The aim is to find the biaxial strain in the (001) plane at which the volume per atom of ReMoTe2S2 (Imm2) reaches 22.74 Å³, to within 0.03 Å³. This is answered with PBE calculations in VASP 6.6.1. It should be borne in mind that the workflow permits runs at -1.5, 0, +1.5 and +3 % alone.

The search begins at -1.5 %, where the value is 22.07 Å³. It is known that stretching a crystal usually gives it more volume. With the present value too low, the search therefore moves to 0 %, which returns 22.40 Å³. The last two points, joined by a straight line, meet the target at around +1.5 %. Taking the nearest available setting, +1.5 %, the result is 22.64 Å³. The last step went the right way but not far enough, so the next run is at +3 %, further on. It gives 22.74 Å³. The result is within tolerance, which concludes the search.